The question considered here is which of 10 crystals of space group Cm that contain oxygen reaches a shear modulus of 21.2 GPa to within 2.0 GPa. Calculations in UPET 0.3.1 with PET-OMat-S address it, candidate by candidate. Earlier calculations provide the mean nearest-neighbour distance for every candidate. These values are collected below.

| candidate | mean nearest-neighbour distance (Å) |
|---|---|
| Mg3Mn2CdO6 | 2.04 |
| HfVO4 | 1.90 |
| TaVP2O10 | 1.58 |
| Ta3SbN4O4 | 1.95 |
| MnCdO2 | 2.12 |
| Ta2FeBiO8 | 2.01 |
| MgZnCd2Co2O6 | 2.03 |
| HfIn2WO7 | 2.00 |
| TaAl2SbO8 | 1.88 |
| Sc2FeBiO6 | 1.96 |

In selecting candidates, use is made of the observation, based on earlier results for crystals of space group Cm that contain oxygen, that a larger mean nearest-neighbour distance is mostly associated with a lower shear modulus.

The calculation for Ta2FeBiO8, taken first, gives 64.2 GPa. This value is too high, so a crystal with a larger mean nearest-neighbour distance is considered next: MnCdO2, whose mean nearest-neighbour distance is 2.12 Å. It gives 22.5 GPa. With this result, the crystal sought has been found, the target of 21.2 GPa having been met after two runs.